Determination of the strain along [100] under uniaxial stress required for a target volume per atom in BiVO4 (P4/nbm)

The aim was to identify the strain along [100] under uniaxial stress at which BiVO4 (P4/nbm) has a volume per atom of 13.12 Å³, within 0.01 Å³. To this end, MACE-MPA-0 calculations were carried out with MACE. The available settings are restricted to 0, +0.8, +1.6 and +2.4 %.

At 0 %, a value of 13.05 Å³ was obtained. The value obtained so far was too low. Since stretching a crystal usually gives it more volume, the search moved to +1.6 %, which gave 13.12 Å³. With this value, the target is reproduced within the tolerance, and the search was terminated.